At which pressure does the static permittivity of LiCuS (half-Heusler) come to 8.33, within 0.08? This is answered with calculations using r2SCAN+D3(BJ) in the unnamed plane-wave code. At settings other than 0, 4, 8 and 12 GPa, no runs could be done.

A first run at 0 GPa results in 10.03.

With the first run at the limit of the range and its value too high, only the settings on the far side were left to try. 8 GPa came next and gave 8.68.

This moved toward the target without reaching it, so we go further to 12 GPa, which gives 8.39.

This is within the tolerance, so the search ended after three runs.

The table below lists all runs described above, in the order in which they were made.

```
pressure (GPa)  static relative permittivity
0                                      10.03
8                                       8.68
12                                      8.39
```